# Crystals that contain lithium screened for a given mean nearest-neighbour distance

Among 9 crystals that contain lithium, we looked for a crystal with a mean nearest-neighbour distance of 2.703 Å, within 0.030 Å. Each candidate was calculated separately with PBE in VASP. The mean atomic mass of each candidate was already known and is listed below.

```json
[
  {"candidate": "Li2GdIn (Heusler)", "mean atomic mass (u)": 71},
  {"candidate": "LiBeBi (P6_3/mmc)", "mean atomic mass (u)": 75},
  {"candidate": "RbLi3O2 (P-3m1)", "mean atomic mass (u)": 23},
  {"candidate": "LiNbMnO4 (P4_322)", "mean atomic mass (u)": 31},
  {"candidate": "Li3Al2GaO6 (C2/m)", "mean atomic mass (u)": 20},
  {"candidate": "LiTa2AuO6 (R3)", "mean atomic mass (u)": 66},
  {"candidate": "Li2BiAsO6 (R3)", "mean atomic mass (u)": 39},
  {"candidate": "LiZn (Fd-3m)", "mean atomic mass (u)": 36},
  {"candidate": "Li2NbZnO4 (P-6m2)", "mean atomic mass (u)": 30}
]
```

The choice of the next candidate followed earlier results for crystals that contain lithium, in which a higher mean atomic mass was mostly accompanied by a larger mean nearest-neighbour distance. The calculation for the first candidate, LiTa2AuO6, gave 2.008 Å. That was too low, so a crystal with a higher mean atomic mass came next: LiBeBi, whose mean atomic mass was 75 u. It gave 2.692 Å. This crystal met the requirement, and no further candidates were checked.